Which of 13 films with (001) faces has an ionisation energy of 4.769 eV, within 0.100 eV? You calculate the ionisation energy for one candidate at a time with PBEsol in VASP 6.6.1. Earlier calculations give the mean nearest-neighbour distance for every candidate. We collect these values in the following table.

```
candidate      crystal structure                     film  mean nearest-neighbour distance (Å)
GaAlN2(001)                    –   8 Å, Al at the surface                               2.0331
Ta2VN5(001)                    –   10 Å, V at the surface                               1.9061
PbS(001)               rock salt                    9.0 Å                               2.8543
Zn2Te3O8(001)               C2/c                    5.8 Å                               1.8842
Na3PSeS3(001)                  –  14 Å, Se at the surface                               2.3659
CdAs(001)                   Pbca                    8.0 Å                               2.5412
HfGeO4(001)               I4_1/a                    7.8 Å                               1.8324
ZnSb2O6(001)            P4_2/mnm                    4.7 Å                               1.8993
ZrTiO4(001)                 C2/m                    7.2 Å                               1.9262
GeSnO4(001)               P2_1/c                    5.1 Å                               1.8639
KHgSe(001)                     –    7 Å, K at the surface                               2.9252
RbF(001)               rock salt                   11.2 Å                               2.7622
RbLiF2(001)                 C2/c                    3.9 Å                               1.9934
```

For films with (001) faces, previous calculations show that mean nearest-neighbour distance and ionisation energy mostly move in opposite directions. A larger mean nearest-neighbour distance thus points to a lower ionisation energy, and we choose accordingly.

The search begins with Na3PSeS3(001). The calculation yields an ionisation energy of 5.780 eV.

To bring the value down, you take RbF(001), with a larger mean nearest-neighbour distance (2.7622 Å), and obtain 5.735 eV.

Since the value exceeds the target, KHgSe(001) comes next, with a larger mean nearest-neighbour distance of 2.9252 Å. It gives 3.339 eV.

A straight line through the two latest results reaches the target at a mean nearest-neighbour distance of about 2.8279 Å. The best match left is PbS(001) (2.8543 Å), and it yields 4.416 eV.

None of the untried candidates has a mean nearest-neighbour distance between 2.7622 Å and 2.8543 Å, the range that the results and the search rule point to. The search therefore ends without a match after four runs. The closest value comes from PbS(001): 4.416 eV.